Search among 11 crystals of space group Cm for an effective electron mass of 0.32 mₑ, within 0.01 mₑ. Each candidate is calculated separately with r2SCAN, using VASP 6.6.1.

From earlier calculations, the band gap of every candidate is known. The values are:

```
candidate      band gap (eV)
ZnCdHgTe3              0.679
GaInH6N2F6             5.586
Al2In3Sb2P3            0.902
ZnHgSe2                0.393
Mg2ZnCd5O8             0.901
AlGa2In2As3P2          1.049
Ag10SbPS8              1.105
Mg3Zn3Cd2O8            1.049
Sn2Pb3Se3S2            0.396
ScIn3N4                1.051
AlIn3SbAsP2            0.583
```

Within crystals of space group Cm, earlier results show that candidates with a larger band gap mostly have a larger effective electron mass. The next candidate is chosen accordingly.

For AlIn3SbAsP2, the first candidate, the calculated effective electron mass is 0.08 mₑ.

The value is below the target. The next candidate, Ag10SbPS8, has a larger band gap of 1.105 eV and yields 0.32 mₑ.

This crystal meets the target 0.32 mₑ within the tolerance, so it is the one sought. The search ends after two runs.